The goal is a volume per atom of 16.712 Å³ for NbV2In (Ama2), with a tolerance of 0.020 Å³, and the setting we vary is the biaxial strain in the (001) plane. Each run is a PBE calculation in VASP. Runs exist for -1.5, -0.75, 0, +0.75 and +1.5 %. Those are the only settings we can pick from.

At +0.75 %, the first calculation comes out at 16.819 Å³. The current value is too high. It is known that stretching a crystal usually gives it more volume. Following that, the next setting is -0.75 %, with a result of 16.617 Å³.

A straight line through the last two results hits the target at roughly -0.04 %. The nearest setting to that is 0 %, which gives 16.722 Å³. This result is within the tolerance, which ends the search.

For reference, here is every run in the order it was made.

```
strain (%),volume per atom (Å³)
0.75,16.819
-0.75,16.617
0,16.722
```